Tuning the transverse strain of SiGe (Cm) by strain along [100] under uniaxial stress

This section asks which strain along [100] under uniaxial stress gives SiGe (Cm) a transverse strain of 0.319 %, within 0.060 %, and answers it with PBEsol calculations in GPAW. Calculations can be done at -3, -1.5, +1.5 and +3 % and at no other setting.

The first value, obtained at +3 %, is -0.570 %. It is known that a crystal that is stretched in one direction usually shrinks across it. With the current value too low, the search continues at -1.5 %, which yields 0.333 %. The result lies close enough to 0.319 %, so the search stops after two runs.